**The density of crystals of two elements and the search for a prescribed value**

A density of 13.796 g/cm³, within 0.400 g/cm³, is to be found among 10 crystals of two elements. Calculations with PBEsol in VASP 6.6.1 are carried out for one candidate at a time.

The candidates are listed below together with their mean atomic mass, which is already known.

<table>
<tr><th>candidate</th><th>structure</th><th>mean atomic mass (u)</th></tr>
<tr><td>CsBa</td><td>CsCl type</td><td>135.12</td></tr>
<tr><td>NaP</td><td>P4/mmm</td><td>26.98</td></tr>
<tr><td>Au2Sb</td><td>cubic Laves</td><td>171.90</td></tr>
<tr><td>SbAs</td><td>P2/m</td><td>98.34</td></tr>
<tr><td>CdHg2</td><td>P6/mmm</td><td>171.20</td></tr>
<tr><td>Hf8N5</td><td>P-4m2</td><td>115.23</td></tr>
<tr><td>LaAs</td><td>rock salt</td><td>106.92</td></tr>
<tr><td>Si7Sn</td><td>R3</td><td>39.41</td></tr>
<tr><td>Pd2Pt3</td><td>R-3m</td><td>159.62</td></tr>
<tr><td>LaCu2</td><td>P6/mmm</td><td>88.67</td></tr>
</table>

For crystals of two elements, a higher mean atomic mass has mostly been found to go with a higher density in earlier results, and the choice of the next candidate is guided accordingly.

The calculation is first performed for NaP, yielding a density of 2.624 g/cm³.

The value is too low. The next candidate is therefore CsBa, whose mean atomic mass is higher, at 135.12 u, and for which 2.960 g/cm³ is obtained.

This result is too low, so a crystal with a higher mean atomic mass is taken next: Au2Sb, with a mean atomic mass of 171.90 u. It gives 14.144 g/cm³.

Since this value lies within the tolerance, the crystal is identified as the one that was sought, three runs having been made in all.